I wanted the share of O replaced by N at which MgZn2CdO4 (Pm) has a lattice parameter a of 5.356 Å, to within 0.007 Å. To find it, I ran r2SCAN in VASP. Runs are possible at 0, 6.25, 12.5 and 25 % and at no other settings.

The first run, at 0 %, gives 5.321 Å.
Since the starting setting was already an extreme one and the result was too low, I could only move in one direction. The next run, with 12.5 %, gives 5.396 Å.
A straight line through the last two runs reaches the target at about 5.8 %. The nearest setting available is 6.25 %, which gives 5.359 Å.
This lies within the tolerance, which ends the search after three runs.